This search looks for the pressure that gives Hg2TeO3 (Pma2) a density of 8.842 g/cm³, within 0.040 g/cm³. Each run is a calculation with r2SCAN+D3(BJ) in VASP. Runs were possible at a fixed set of values, namely 0, 0.5, 1, 1.5 and 2 GPa.

The search begins at 0 GPa, which gives 8.131 g/cm³. The value stands too low at this point. Because pressure raises the density, the right move is clear. The search goes to 1 GPa. There it finds 8.529 g/cm³. A linear estimate from the last two runs puts the target near 1.79 GPa. We run at 2 GPa, the nearest setting. The result is 8.911 g/cm³. The target is caught between 1 GPa and 2 GPa. So we run at 1.5 GPa, inside that range. It yields 8.719 g/cm³. The search stops here with no setting that fits. Neighbouring settings 1.5 GPa and 2 GPa give results on either side of 8.842 g/cm³. Neither is within the tolerance. Setting 2 GPa comes closest, with 8.911 g/cm³. Linear interpolation puts the target at around 1.82 GPa.

All of the calculations described so far appear below. They are listed in the order they were run.

| pressure (GPa) | density (g/cm³) |
|---|---|
| 0 | 8.131 |
| 1 | 8.529 |
| 2 | 8.911 |
| 1.5 | 8.719 |